Pressure needed for a target lattice parameter a in Fe3Pt (Cu3Au type)

At which pressure does Fe3Pt (Cu3Au type) have a lattice parameter a of 3.6808 Å, within 0.0040 Å? To be answered by MACE-MPA-0 calculations in MACE 0.3.16. Runs are available only at 0, 3, 6, 9 and 12 GPa.

Start at 0 GPa. Result: 3.7407 Å. 6 GPa was chosen next because pressure usually shortens the lattice parameters and the value so far is too high. It gives 3.6980 Å.

Estimate by straight line: 8.4 GPa. Next run at 9 GPa: 3.6791 Å. That meets the tolerance. No further runs needed.